The transverse strain of BaCaTi2O6 (P4/mmm) as a function of strain along [110] under uniaxial stress

To pin down the strain along [110] under uniaxial stress at which BaCaTi2O6 (P4/mmm) had a transverse strain of -0.229 %, within 0.020 %, a series of r2SCAN runs was made in VASP. Only a fixed set of settings was available for the simulations: -1, -0.5, +0.5 and +1 %.

Starting at -1 %, the calculation returned 0.240 %.
With the current value too high, the search drew on a basic fact: a crystal that is stretched in one direction usually shrinks across it. Following it, the next run was made at -0.5 % and gave 0.118 %.
A linear estimate from the last two runs put the target near +0.92 %, so the run was made at +1 %, the closest setting available. It gave -0.230 %.
This matched -0.229 % closely enough, and the search was complete.